The question is at which pressure the volume per atom of SrTe (rock salt) reaches 34.95 Å³, within 0.09 Å³. Calculations with PBEsol in Quantum ESPRESSO 7.5 answer it. Runs are possible only at the following settings: 0, 0.5, 1 and 2 GPa.

Run 1: 0 GPa. Result: 35.93 Å³. The current value is too high. It is known that pressure lowers the volume per atom. The next setting is chosen on that basis. The run uses 0.5 GPa. It gives 35.45 Å³.

A linear estimate from the last two runs gives about 1.02 GPa. The closest setting available is 1 GPa. The run there gives 35.01 Å³. The target of 34.95 Å³ is met within the tolerance. The search stops here.